Selecting from crystals of three elements by formation energy

We now ask which of 11 crystals of three elements has a formation energy of -0.77 eV/atom, within 0.10 eV/atom, calculating the formation energy for one candidate at a time with SevenNet-l3i5 in SevenNet.

The table below gives the mean nearest-neighbour distance of every candidate, taken from earlier calculations.

```
candidate,mean nearest-neighbour distance (Å)
Ca2Ti2O5 (P4/mmm),2.11
Cd5Se4S (R3m),2.65
FeCoGe2 (P2_1),2.35
Hf3TiO8 (Pmm2),2.00
Zr2NbN3 (P-3m1),2.27
NaCrSe2 (R-3m),2.68
CoSbS (P2_13),2.40
Zn2SiO4 (I4/mmm),1.81
InAgAu2 (P-6m2),2.88
WMoSi4 (P4/mmm),2.61
NaAgO (I4/mmm),2.19
```

For crystals of three elements, earlier results suggest that the mean nearest-neighbour distance and the formation energy tend to rise together: a larger mean nearest-neighbour distance mostly comes with a higher formation energy. This helps us choose among the candidates. Beginning with FeCoGe2, we find a formation energy of -0.18 eV/atom. Since the result is too high, NaAgO comes next. Its mean nearest-neighbour distance of 2.19 Å is smaller. The calculation gives -0.82 eV/atom. With this result inside the tolerance, we have found the crystal we were looking for.